The question addressed is which biaxial strain in the (001) plane brings the density of ScAlO3 (Pnma) to 4.303 g/cm³, within 0.010 g/cm³. Answers are obtained from PBE calculations carried out in VASP. Within this study, a crystal can be evaluated at -2.4, -1.2, 0, +1.2 and +2.4 % only.

The initial setting is +2.4 %. This gives 4.039 g/cm³. So far the value is too low. It is known that stretching a crystal usually lowers its density. The search therefore moves to +1.2 %, and the result is 4.103 g/cm³. A linear estimate from the last two runs places the target near −2.5 %. The closest setting available is −2.4 %, which yields 4.304 g/cm³. This agrees with the target of 4.303 g/cm³ within the tolerance, and the search ends after three runs.